We want to find, among 13 films with (10-10) faces, one with a surface energy of 0.95 J/m², give or take 0.10 J/m². Candidates are calculated one after another with PBEsol in GPAW. We already have the mean nearest-neighbour distances of all the candidates from earlier work:

| candidate | crystal structure | film | mean nearest-neighbour distance (Å) |
|---|---|---|---|
| TaVC2(10-10) | R-3m | 4.4 Å | 2.0202 |
| LuF3(10-10) | P-3m1 | 13.4 Å | 2.1669 |
| Mg2ZnO3(10-10) | P-3m1 | 5.2 Å | 1.9697 |
| BP(10-10) | wurtzite | 11.0 Å | 1.9126 |
| K2HgAs(10-10) | P6_3/mmc | 4.5 Å | 2.8946 |
| NiTe(10-10) | NiAs type | 13.8 Å | 2.5745 |
| CrTe(10-10) | NiAs type | 7.0 Å | 2.7410 |
| Al3Cu(10-10) | P-3m1 | 9.6 Å | 2.5518 |
| Ta2NbC3(10-10) | P-3m1 | 8.2 Å | 2.0788 |
| ScHf2C3(10-10) | P-3m1 | 8.5 Å | 2.1726 |
| CuPt(10-10) | R-3m | 3.9 Å | 2.5306 |
| CrPtSb2(10-10) | P-3m1 | 14.3 Å | 2.7001 |
| LuAl3(10-10) | P6_3/mmc | 10.5 Å | 2.8171 |

Earlier results for films with (10-10) faces show that those with a larger mean nearest-neighbour distance mostly have a lower surface energy, which guides the choice. For NiTe(10-10), the first candidate, the calculated surface energy is 0.64 J/m². The value falls short of the target, which points to a smaller mean nearest-neighbour distance. The next candidate is CuPt(10-10), with 2.5306 Å, giving 2.07 J/m². Since the value is too high, a crystal with a larger mean nearest-neighbour distance comes next. That is Al3Cu(10-10), at 2.5518 Å, and it yields 0.77 J/m². We have stopped the search here. The closest value we found was 0.77 J/m², for Al3Cu(10-10), whereas the results to date and the guiding rule put the mean nearest-neighbour distance of the wanted crystal between 2.5306 Å and 2.5518 Å. None of the candidates not yet tried lies within that window.